**Finding the share of Hf replaced by Zr that gives HfN (rock salt) a chosen volume per atom**

Calculations with PBE in VASP are used to find the share of Hf replaced by Zr at which HfN (rock salt) has a volume per atom of 11.658 Å³, to within 0.020 Å³. At settings other than 0, 25, 50, 75 and 100 %, no runs could be done.

A first run at 50 % results in 11.897 Å³. The value is too high. Since a single run does not show the direction, a second run follows at 25 %, giving 11.776 Å³.

A linear estimate based on the last two runs points to about 1 %. We therefore run at 0 %, the closest available setting, and obtain 11.656 Å³. This meets the target within the tolerance, which ended the search.